For 16 crystals of space group P4/mmm, r2SCAN calculations in GPAW 26.7.0 determine the minimum direct gap one crystal at a time until one matches 4.58 eV within 0.10 eV. Earlier calculations give the formation energy of each candidate, listed below.

```
candidate,formation energy (eV/atom)
Ba3Ti2SnO9,-3.06
CsPbICl2,-1.60
SrMgO2,-2.57
Ba2Sn3PbO9,-2.15
RbLiH2,-0.06
SrCaHf2O6,-3.54
KYHf2O6,-3.43
Tl2ICl,-0.96
SnPbTe2,-0.37
Cs2BaV4O12,-2.67
BaZrAl2O6,-3.12
CsPbIF2,-2.07
CsPbIBr2,-1.50
HfAl2PbO6,-2.70
ScH2F,-1.60
LaTaPb2O6,-2.10
```

For crystals of space group P4/mmm, earlier results link a higher formation energy to a smaller minimum direct gap in most cases, and the choice of the next candidate follows this trend.

For ScH2F, the first candidate, the calculation yields 2.67 eV.

Too low, so we choose KYHf2O6, whose formation energy is lower at -3.43 eV/atom. Its result is 3.97 eV.

That is too low, so the next candidate has a lower formation energy: SrCaHf2O6, at -3.54 eV/atom. It gives 4.62 eV.

The result falls within the tolerance of the target, so this crystal is the one sought, found after three runs.